The question here is which of 12 crystals that contain barium has an effective electron mass of 0.898 mₑ, within 0.020 mₑ. We calculate the effective electron mass for one candidate at a time, using PBE in GPAW. Before these calculations, the structures were relaxed with a different method, PBEsol. For each candidate, the minimum direct gap from earlier calculations is listed here.

```json
[
  {"candidate": "BaAl2B2O7", "structure": "R32", "minimum direct gap (eV)": 4.843},
  {"candidate": "BaTe", "structure": "rock salt", "minimum direct gap (eV)": 1.880},
  {"candidate": "BaSb2O6", "structure": "P-31m", "minimum direct gap (eV)": 3.269},
  {"candidate": "BaZr2PbO6", "structure": "Amm2", "minimum direct gap (eV)": 3.826},
  {"candidate": "BaSrHfTiO6", "structure": "F-43m", "minimum direct gap (eV)": 2.544},
  {"candidate": "Ba3ZrPb2O9", "structure": "P-3m1", "minimum direct gap (eV)": 1.179},
  {"candidate": "Ba3MgSn4O12", "structure": "Pmm2", "minimum direct gap (eV)": 1.373},
  {"candidate": "Ba2ZrSnO6", "structure": "P4/mmm", "minimum direct gap (eV)": 2.655},
  {"candidate": "BaSrZrPbO6", "structure": "F-43m", "minimum direct gap (eV)": 2.664},
  {"candidate": "BaHf2PbO6", "structure": "Amm2", "minimum direct gap (eV)": 3.932},
  {"candidate": "BaCaHf2O6", "structure": "Amm2", "minimum direct gap (eV)": 3.961},
  {"candidate": "BaZr2PbO6", "structure": "P4/mmm", "minimum direct gap (eV)": 3.499}
]
```

For crystals that contain barium, earlier calculations show that the effective electron mass is mostly larger where the minimum direct gap is larger. We made use of this trend when choosing candidates.

1. The first candidate is BaSrHfTiO6, and its effective electron mass comes out as 0.624 mₑ.
2. To bring the value up, we take BaHf2PbO6, which has a larger minimum direct gap (3.932 eV). This gives 0.913 mₑ.

This is the crystal we were looking for, so the search ends here.